At which biaxial strain in the (110) plane does the density of Li2O (antifluorite) come to 2.044 g/cm³, within 0.008 g/cm³? This is answered by PBEsol calculations carried out in VASP 6.6.1. Calculations can be carried out only at 0, +1.2, +2.4 and +3.6 %.

Starting at 0 %, the result is 2.058 g/cm³. It is known that stretching a crystal usually lowers its density. With the current value too high, +1.2 % was therefore chosen next, and 2.020 g/cm³ was obtained. The search ends without a match. The results for 0 % and +1.2 %, which are adjacent settings, bracket 2.044 g/cm³, yet both fall outside the tolerance. 0 % comes closest, at 2.058 g/cm³. Linear interpolation places the target at roughly +0.4 %.